Finding a wanted net spin moment per atom among crystals of space group P4/mmm that contain germanium

Here we go through 8 crystals of space group P4/mmm that contain germanium, calculating the net spin moment per atom of one at a time with r2SCAN in VASP, until one reaches 2.17 μB within 0.07 μB. Before these calculations, all structures had been relaxed with PBEsol. For each candidate the density of states near the Fermi level is already known from earlier calculations:

```
candidate  DOS within 0.2 eV of the Fermi level (states/eV per atom)
MnFe6Ge                                                         0.74
Fe6PtGe                                                         0.55
Fe6NiGe                                                         0.67
VGe2Pb                                                          0.46
Fe6RuGe                                                         0.70
Co5Si3Ge2                                                       0.31
Co2SiGe                                                         0.21
Fe6CoGe                                                         0.60
```

For crystals of space group P4/mmm that contain germanium, earlier results suggest that the density of states near the Fermi level and the net spin moment per atom tend to rise together. That helps in choosing which candidate to try.

1. Our first choice is Fe6NiGe, with a result of 2.01 μB.
2. We need a higher value, so we choose Fe6RuGe with its higher density of states near the Fermi level of 0.70 states/eV per atom. It gives 2.04 μB.
3. Since the value is too low, we move to MnFe6Ge, which has a higher density of states near the Fermi level (0.74 states/eV per atom). The result is 2.13 μB.

This is the crystal we were after, which ends the search after three runs.